## HgTe (rock salt): adjusting pressure to reach a given Fermi velocity

Target: a Fermi velocity of 9.27 ×10⁵ m/s for HgTe (rock salt), to within 0.04 ×10⁵ m/s, by varying the pressure. Calculations were done with SCAN in GPAW. Before the calculations, the structures were relaxed using r2SCAN. Calculations can only be run at the following settings: 0, 1, 2, 3 and 4 GPa.

A first calculation at 0 GPa yields 8.39 ×10⁵ m/s. Starting from an extreme setting gave a value below the target. That leaves only the settings on one side, and 1 GPa comes next, at 8.68 ×10⁵ m/s. A straight line through the last two runs reaches the target at about 3.0 GPa. The nearest available setting is 3 GPa, which gives 9.19 ×10⁵ m/s. The result moved towards the target without reaching it. Going further, to 4 GPa, gives 9.41 ×10⁵ m/s. The target of 9.27 ×10⁵ m/s is bracketed by 3 GPa and 4 GPa, which sit next to each other among the settings. Neither result is within the tolerance. 3 GPa is the nearer, at 9.19 ×10⁵ m/s, and a straight line between the two reaches the target at about 3.4 GPa.